# Finding a target density of states near the Fermi level within films that contain titanium

I look among 8 films that contain titanium for one with a density of states near the Fermi level of 1.3 states/eV per atom within 0.1 states/eV per atom, calculating each candidate in turn with PBE in GPAW 26.7.0.

The table gives the mean nearest-neighbour distance of each candidate, taken from earlier calculations.

```
candidate        crystal structure                     film  mean nearest-neighbour distance (Å)
TiPt(100)                     Pmma                    6.9 Å                                 2.69
TiSi(100)                     Cmmm                    9.1 Å                                 2.63
HfTi2C3(10-10)               P-3m1                    5.5 Å                                 2.02
Ti2C(001)                    Fd-3m                    6.5 Å                                 2.08
HfTi4N5(001)                  Immm                    7.6 Å                                 2.04
Ti2Cu3W(11-20)                   –    8 Å, W at the surface                                 2.48
Ti9Ta2(10-10)                    –  14 Å, Ta at the surface                                 2.66
Ti4GaSi2Ge(010)                  –  10 Å, Ge at the surface                                 2.53
```

Earlier results for films that contain titanium show that those with a larger mean nearest-neighbour distance mostly have a higher density of states near the Fermi level. I used this to choose among the candidates.

For Ti2C(001), the first candidate, I get 0.8 states/eV per atom. Too low, so next comes Ti9Ta2(10-10) with a larger mean nearest-neighbour distance of 2.66 Å, giving 1.2 states/eV per atom. This is the crystal I was looking for.